Which of 10 crystals that contain phosphorus has a band gap of 2.389 eV, within 0.200 eV? To answer this, we calculated the band gap of the candidates one at a time, with HSE06 in the unnamed plane-wave code. Before these calculations, the crystal structures had been relaxed with PBE. We started from the known mean atomic mass of all candidates, given in the table below.

```
candidate          mean atomic mass (u)
Pt8PI (P-4)                       171.9
Ba2GaPO6 (Pmm2)                    47.1
Ga2PN (R3m)                        46.1
In6Sb3As2P (P31m)                 102.9
Al3Ga2P5 (I-4m2)                   37.5
Al4SbAs2P (Cm)                     51.3
GaIn4P5 (R3m)                      68.4
CsPH2O4 (P2_1/m)                   28.7
BaSnP2O8 (C2/m)                    37.2
Ga5As4P (R3m)                      67.9
```

Within crystals that contain phosphorus, earlier results show the mean atomic mass and the band gap moving in opposite directions for the most part, with a higher mean atomic mass mostly meaning a smaller band gap, and this informed the order of the search.

1. We began with Ga2PN and obtained a band gap of 0.000 eV.
2. That was lower than wanted, so the search continued with CsPH2O4, which has a lower mean atomic mass at 28.7 u. Its result was 6.776 eV.
3. Following a straight line through the previous two results, we looked for a mean atomic mass near 40.0 u. The best match left was Al3Ga2P5, with 37.5 u, and it gave 2.316 eV.

The target of 2.389 eV is therefore met by Al3Ga2P5, with a value of 2.316 eV, and three runs were needed to find it.